Tuning the minimum direct gap of CdTe (zinc blende) by thickness of a film with (110) faces

Runs with PBE in Quantum ESPRESSO search for the thickness of a film with (110) faces that brings the minimum direct gap of CdTe (zinc blende) to 1.49 eV, within 0.03 eV. At 4.7, 7, 9.4 and 11.7 Å a run is possible, and at no other setting.

The first run, at 9.4 Å, gives 1.39 eV. The value falls short of the target. To find the direction, a second run is made at 11.7 Å. Result: 1.25 eV.

That moved away from the target. On the other side, at 4.7 Å, the value is 1.94 eV. Results at 4.7 Å and 9.4 Å bracket the target. The next run is at 7 Å, in between, giving 1.47 eV. Here the search ends, since the result is within the tolerance.